Which of 10 crystals of space group I-42m has a formation energy of -0.9305 eV/atom, within 0.0900 eV/atom? The formation energy is calculated with PBE in Quantum ESPRESSO, one candidate at a time. For each candidate, the volume per atom is known from earlier work. The table collects these results.

| candidate | volume per atom (Å³) |
|---|---|
| Tl2CdSnTe4 | 34.468 |
| BaRu2PbO6 | 12.971 |
| BaZr2SnO6 | 14.631 |
| Li4VMnCo2P4 | 13.974 |
| Na2InAgH4O4 | 12.510 |
| Zn2InAgSe4 | 26.074 |
| CaRu2PbO6 | 12.161 |
| SrRu2PbO6 | 12.512 |
| YAlIn2N4 | 14.945 |
| LuScAl2O6 | 9.732 |

The choice follows a trend seen in earlier results for crystals of space group I-42m. Those with a larger volume per atom mostly have a higher formation energy. First comes CaRu2PbO6. Its result is -1.3518 eV/atom. This is too low. So a crystal with a larger volume per atom is next: YAlIn2N4, with a volume per atom of 14.945 Å³. It gives -0.6216 eV/atom. The last two results suggest, on a straight line, a volume per atom of about 13.767 Å³. So Li4VMnCo2P4 comes next, with 13.974 Å³. It gives -0.6706 eV/atom. This is too high. So a crystal with a smaller volume per atom is next: Na2InAgH4O4, with a volume per atom of 12.510 Å³. It gives -0.9255 eV/atom. The crystal matches the target within the tolerance. The search ends.